Target surface energy in films with (010) faces: a candidate search

A surface energy of 0.83 J/m², with a tolerance of 0.07 J/m², is to be found among 12 films with (010) faces. Each candidate is calculated separately with PBEsol in GPAW.

For each candidate, mean nearest-neighbour distance is already known from earlier calculations and is listed here:

```
candidate	crystal structure	film	mean nearest-neighbour distance (Å)
Ag2PdSn(010)	P2_1/m	4.7 Å	2.73
CdCuGe(010)	Ima2	12.7 Å	2.61
Al3Cu(010)	C2/m	5.6 Å	2.59
Mg2SeS(010)	Pmmn	5.3 Å	2.57
Ni2SiGe(010)	Pmc2_1	5.6 Å	2.26
ScVSiGe(010)	Pmc2_1	15.2 Å	2.51
MoSiGe(010)	Fdd2	4.4 Å	2.52
GeSnTeSe(010)	R3m	8.4 Å	2.68
ZrTiSi4(010)	Amm2	7.2 Å	2.49
W3Si5Ge(010)	Fmm2	13.7 Å	2.54
MoAsP(010)	Cmc2_1	11.5 Å	2.37
Zn5HgTe6(010)	Cm	6.5 Å	2.60
```

Since earlier results for films with (010) faces show that a lower surface energy is mostly found together with a larger mean nearest-neighbour distance, the candidates were chosen accordingly. The search begins with MoAsP(010). Its surface energy comes out as 1.24 J/m². As the result is above the target, ZrTiSi4(010) was chosen next for its larger mean nearest-neighbour distance (2.49 Å). This gives 2.14 J/m². With ZrTiSi4(010), the value moved away from the target, which the rule of thumb did not predict. Mean nearest-neighbour distance therefore does not account for everything, and more candidates are tried. To bring the result down, GeSnTeSe(010) was tried, having a larger mean nearest-neighbour distance of 2.68 Å. It gives 0.32 J/m². Taking the last two results as a straight line, the target corresponds to a mean nearest-neighbour distance of roughly 2.63 Å. CdCuGe(010) (2.61 Å) is the nearest remaining candidate, and 0.78 J/m² is obtained for it. This is therefore the crystal that was being looked for, with the target of 0.83 J/m² met within tolerance.